Finding the biaxial strain in the (0001) plane at which Ga8Se5S3 (P3m1) reaches a given mean nearest-neighbour distance

Runs with MACE-MPA-0+D3(BJ) in MACE 0.3.16 were made to find the biaxial strain in the (0001) plane at which Ga8Se5S3 (P3m1) had a mean nearest-neighbour distance of 2.391 Å, within 0.002 Å. Only the settings -4.5, -3, -1.5 and 0 % were available for the runs.

The first run, at 0 %, gave 2.415 Å. At this point the result was too high. It is known that stretching a crystal usually moves its atoms apart. The search therefore moved to -3 %, which gave 2.390 Å. This met the tolerance, and no further runs were needed. In total, two runs were made.